**Finding the pressure that gives Si3Ge2SnC2 (Cm) a set density**

The question is which pressure brings the density of Si3Ge2SnC2 (Cm) to 4.75 g/cm³, within 0.01 g/cm³. Each run uses WC in SIESTA 5.4.2. Available settings for runs: 0, 1.5, 3 and 6 GPa, and none in between.

A first calculation at 1.5 GPa yields 4.83 g/cm³. So far the result is too high, and pressure raises the density. The search therefore moves to 0 GPa: 4.75 g/cm³. This is within tolerance of the target, 4.75 g/cm³, and the search ends after two runs.